Crystals of three elements: search for a set mean nearest-neighbour distance

Calculations with rev-vdW-DF2 in VASP were made for one candidate after another, to find among 11 crystals of three elements one with a mean nearest-neighbour distance of 1.2027 Å within 0.0400 Å. The candidates and their known values of mean atomic mass were as follows.

```
candidate   structure  mean atomic mass (u)
MgPbSe2           R3m                  97.4
TiMo3Te8         Imm2                 113.0
Al4Ni3Ag       P4/mmm                  49.0
PtSn3Se8         C2/m                  98.6
Si3GeO8         I-42m                  23.7
Mo2Te3S         P-6m2                 101.1
MnH2O2           C2/m                  17.8
Sb5As3Se12         Pm                  89.1
MnBiS3           C2/m                  72.0
TiMnSe3           R3m                  67.9
PdPtS4         P2_1/c                  71.6
```

The choice of candidates followed earlier results for crystals of three elements, in which a higher mean atomic mass mostly came with a larger mean nearest-neighbour distance.

1. The first candidate was TiMnSe3, with a mean nearest-neighbour distance of 2.5362 Å.
2. A result that high called for a lower mean atomic mass. The next candidate, Si3GeO8, with a mean atomic mass of 23.7 u, gave 1.6673 Å.
3. This was too high, so a crystal with a lower mean atomic mass came next: MnH2O2, with 17.8 u. It gave 1.2223 Å.

This crystal was the one sought, and no further candidates were examined.